For WMo3S8 (Pmm2), which biaxial strain in the (010) plane gives a volume per atom of 18.0 Å³, within 0.1 Å³? Each run is an r2SCAN+rVV10 calculation in VASP. Only the following settings are available: 0, +1, +2 and +3 %.

The first run is at +3 %. It gives 18.9 Å³. Because stretching a crystal usually gives it more volume and the current value is too high, the next setting to try is +1 %. This yields 18.4 Å³. Draw a straight line through the last two results. It meets the target at roughly −0.6 %. Next run: 0 %, giving 18.1 Å³. This lies within the tolerance. The search ends.